Screening crystals of space group P4/nmm for a chosen density

Let us find, among 11 crystals of space group P4/nmm, one whose density is 7.6 g/cm³ within 0.2 g/cm³. We calculate the candidates one by one with SevenNet-l3i5 in SevenNet 0.13.0. The candidates and their known mean atomic mass are as follows.

| candidate | mean atomic mass (u) |
|---|---|
| MgZn2SiO5 | 29.24 |
| Cu2Ge | 66.57 |
| LiAl2Cu2 | 37.60 |
| In2BiN | 113.16 |
| NbCrC | 52.30 |
| SnBrCl | 78.02 |
| NaAlSi | 26.02 |
| Pb2SeS | 131.36 |
| ZrSO | 46.43 |
| Sn2SeS | 87.11 |
| MgZnCd4N4 | 59.54 |

Among crystals of space group P4/nmm, a higher mean atomic mass has mostly gone with a higher density in earlier results, which tells us where to look.

The first candidate is NbCrC. Its density comes out as 7.3 g/cm³. This is too low, so a crystal with a higher mean atomic mass is chosen next: MgZnCd4N4, with a mean atomic mass of 59.54 u. It gives 6.4 g/cm³. Contrary to what we expected, MgZnCd4N4 is further from the target. Clearly, more than the mean atomic mass matters. Being below the target, the result points to a higher mean atomic mass. For SnBrCl (mean atomic mass 78.02 u), the calculation gave 4.2 g/cm³. This time the rule of thumb failed: SnBrCl took us further from the target. The mean atomic mass alone does not decide the outcome. Since the result is too low, Pb2SeS comes next. Its mean atomic mass of 131.36 u is higher. The calculation gives 7.6 g/cm³. That matches the target of 7.6 g/cm³, so the search ends with this crystal.